## Searching crystals that contain hafnium for a wanted density

We want to find which of 12 crystals that contain hafnium has a density of 12.6 g/cm³, within 0.3 g/cm³. We calculate the density for one candidate at a time with PBEsol in VASP. For every candidate, the mean atomic mass is already known. The table shows these values.

```
candidate  structure  mean atomic mass (u)
HfSi       rock salt                103.29
Hf2Si3            P1                 88.25
HfO2           I-42d                 70.16
HfTaN2          R-3m                 96.86
Hf2C            R-3m                123.00
HfO2        P4_2/nmc                 70.16
HfSi7          P-43m                 46.89
SrHfBr6       P4/mmm                 93.19
HfO2        I4_1/amd                 70.16
HfIn4SiO6         C2                 63.49
LiHfSe2        P-3m1                 85.84
KCaHfSbO6      F-43m                 47.54
```

The choice follows a trend from earlier results. In crystals that contain hafnium, the density is mostly higher when the mean atomic mass is higher.

We start with KCaHfSbO6, whose density comes out at 6.1 g/cm³.

The value falls short of the target. We therefore try SrHfBr6, which has a higher mean atomic mass of 93.19 u, and obtain 6.1 g/cm³.

With the result below the target, we turn to a higher mean atomic mass. The candidate Hf2C has a mean atomic mass of 123.00 u and gives 12.8 g/cm³.

At 12.8 g/cm³, Hf2C matches the target of 12.6 g/cm³ within the tolerance. In all, we make three runs.